# Finding a crystal with a chosen minimum direct gap among crystals of space group R3m

Our goal is a crystal with a minimum direct gap of 2.3 eV, within 0.1 eV, chosen from 11 crystals of space group R3m. The calculations use optB86b-vdW in VASP, and we run them for one candidate at a time. Before these calculations, the crystal structures had been relaxed with PBE+D3(BJ). The following table gives the mean atomic mass of each candidate. These values are known before the search begins.

```json
[
  {"candidate": "BiSbTeSe2", "mean atomic mass (u)": 123.26},
  {"candidate": "Ga2TeSe", "mean atomic mass (u)": 86.50},
  {"candidate": "MoS2", "mean atomic mass (u)": 53.36},
  {"candidate": "YBiSe2S", "mean atomic mass (u)": 97.58},
  {"candidate": "MoSe2", "mean atomic mass (u)": 84.63},
  {"candidate": "RbNaBr2O8", "mean atomic mass (u)": 33.02},
  {"candidate": "MoSeS", "mean atomic mass (u)": 68.99},
  {"candidate": "WSeS", "mean atomic mass (u)": 98.29},
  {"candidate": "RbNaCl2O8", "mean atomic mass (u)": 25.61},
  {"candidate": "RbNaI2O8", "mean atomic mass (u)": 40.85},
  {"candidate": "BiSbTe2S", "mean atomic mass (u)": 123.60}
]
```

Earlier results for crystals of space group R3m show that those with a higher mean atomic mass mostly have a smaller minimum direct gap. We can use this to guide our choice among the candidates.

To begin, we calculate RbNaCl2O8 and obtain a minimum direct gap of 4.4 eV. Since the value exceeds the target, the next candidate should have a higher mean atomic mass. The calculation for Ga2TeSe, whose mean atomic mass is 86.50 u, gives 0.3 eV. If we draw a straight line through the last two results, it reaches the target at a mean atomic mass of roughly 56.80 u. The closest remaining candidate is MoS2 (53.36 u), which gives 1.8 eV. A straight line through the last two results puts the target at a mean atomic mass of about 42.31 u. Of the candidates left, RbNaI2O8 comes nearest, with 40.85 u, and it gives 2.3 eV. This falls within the tolerance, so the search is complete after four runs, and this crystal is our answer.